I wanted to find the strain along [0001] under uniaxial stress at which TiSiC2 (P3m1) had a c-axis lattice thermal conductivity at 300 K of 51 W/(m K), to within 1 W/(m K), and ran PET-OMAD-S calculations in UPET to find it. The set of settings open to calculation was -2, -1, +1 and +2 %, and nothing else.

The first run, at -2 %, gave 37 W/(m K). The result from the first run, made at an end setting, was too low. Because no setting existed past that end, the search could only continue in one direction, and +1 % gave 51 W/(m K). Since that was close enough to 51 W/(m K), no further runs were needed.